The minimum optical phonon frequency of 10 crystals of space group Imm2 is calculated one by one with r2SCAN (unnamed code) until one reaches 81.0 cm⁻¹ within 2.0 cm⁻¹.

From earlier calculations, volume per atom is already available for each candidate:

\begin{tabular}{lr}
\hline
candidate & volume per atom (Å³) \\
\hline
Mg2Zn2CdO5 & 12.615 \\
Cd3Te2Se & 32.993 \\
TaNbSb2 & 21.196 \\
Mg2Zn2CdS5 & 21.884 \\
Zn3TeSeS & 23.458 \\
Mg2Zn2CdSe5 & 25.289 \\
Zn2CdSe3 & 24.599 \\
Ga2S3 & 21.926 \\
In5Sb3As2 & 32.402 \\
ZnCd2SeS2 & 24.388 \\
\hline
\end{tabular}

For crystals of space group Imm2, earlier results give a trend: where the volume per atom is larger, the minimum optical phonon frequency is mostly lower. The choice of candidates follows this.

Began with Cd3Te2Se, which gives 36.2 cm⁻¹. Below target, so smaller volume per atom next: TaNbSb2, volume per atom 21.196 Å³, gives 102.2 cm⁻¹. A line through the last two points gives volume per atom near 24.985 Å³. Mg2Zn2CdSe5, at 25.289 Å³, is nearest. Result 40.1 cm⁻¹. From the last two results, linearly, target at volume per atom ≈ 22.593 Å³. Ga2S3 comes closest with 21.926 Å³ and gives 87.3 cm⁻¹. Above target, so larger volume per atom next: Zn3TeSeS, volume per atom 23.458 Å³, gives 59.0 cm⁻¹. After five runs, the search ends here. Judging by the results to date and the rule used to choose candidates, the volume per atom of the wanted crystal should lie between 21.926 Å³ and 23.458 Å³, but no remaining candidate has a volume per atom in that interval. The nearest was Ga2S3, with 87.3 cm⁻¹.